One candidate at a time, the minimum direct gap of 16 crystals of space group Immm is calculated with r2SCAN in GPAW 26.7.0 until one comes to 0.84 eV, within 0.10 eV.

Previously calculated volume per atom for each candidate:

```
candidate	volume per atom (Å³)
ZrHf2O6	10.83
HfTi3O8	10.99
SnPb4S5	26.16
CuBiO2	16.51
Hf3SiO8	11.35
HfSiSn2O8	11.13
YSc4N5	12.05
Sc4InN5	11.64
Pb5Se4S	28.80
HfSi2GeO8	9.44
ZrTi3O8	11.03
Zr3SiO8	11.47
TiSi2GeO8	8.88
LiC	11.83
GeSn3O8	11.33
Pb3Se2S	28.41
```

Trend from earlier results, limited to crystals of space group Immm: larger volume per atom, mostly smaller minimum direct gap. Candidates are picked accordingly.

Starting with SnPb4S5 gives a minimum direct gap of 0.30 eV. Since the value is below the target, a candidate with a smaller volume per atom follows: CuBiO2, at 16.51 Å³. Result: 0.93 eV. It matches the target of 0.84 eV. Search complete after two runs.